# Search for the share of Ge replaced by Sn that gives Si2Ge (C2/m) the wanted lattice parameter b

For Si2Ge (C2/m), the share of Ge replaced by Sn was sought at which the calculated lattice parameter b equals 5.547 Å within 0.020 Å. All runs used PET-OMat-S in UPET. Only the settings 0, 25, 50, 75 and 100 % were accessible in the calculations.

A value of 5.620 Å is obtained in the first run, at 25 %. One value that is too high does not indicate how the setting should change, so 0 % is tried next and gives 5.548 Å. This lies within the tolerance, so the search ends here.